Here the task is to find which biaxial strain in the (001) plane gives HgBr2 (P4_2/nmc) a volume per atom of 32.937 Å³, within 0.020 Å³, and r2SCAN+D3(BJ) calculations in VASP do the work. Now, runs can be done at -3, -2, -1 and 0 %, but not at any other setting.

Our opening run at 0 % yields 33.036 Å³.
The value so far is too high, and since stretching a crystal usually gives it more volume, the next setting to try is -1 %, which gives 32.935 Å³.
That result is within the tolerance, and the search ends.